**On the pressure required for a prescribed minimum direct gap of In8SiGeO16 (P-1)**

This section determines the pressure at which the minimum direct gap of In8SiGeO16 (P-1) equals 1.187 eV to within 0.005 eV, using PBEsol calculations in GPAW. Calculations can be carried out only at 0, 2, 4 and 6 GPa.

The initial run is made at 0 GPa and yields 1.163 eV. The search began at an extreme of the available settings. The value obtained there was too low, which leaves only settings on one side. Of these, 4 GPa is taken next and gives 1.218 eV.

The straight line through the two most recent results meets the target at roughly 1.7 GPa. At 2 GPa, the nearest setting that can be used, the calculation gives 1.188 eV. The result is within the tolerance, so the search is complete after three runs.